Dependence of the density of states near the Fermi level of Zr2AlN (P6_3/mmc) on thickness of a film with (10-10) faces

We searched for the thickness of a film with (10-10) faces at which the density of states near the Fermi level of Zr2AlN (P6_3/mmc) equals 0.68 states/eV per atom to within 0.01 states/eV per atom. All runs used AM05 as implemented in SIESTA 5.4.2. Before these calculations, the structures were relaxed with PBEsol, which is a different method. Only the settings 5.6, 8.4, 11.2 and 14 Å can be computed.

The first run, at 14 Å, gave 0.58 states/eV per atom.
Starting at the limit of the range, the first run gave too low a value. The remaining settings all lie on one side of it. Of these, 11.2 Å comes next. Its run gives 0.66 states/eV per atom.
The last step went the right way but not far enough, so the next run was at 8.4 Å, further on. It gave 0.68 states/eV per atom.
This lies within the tolerance of the target value. No further runs are needed.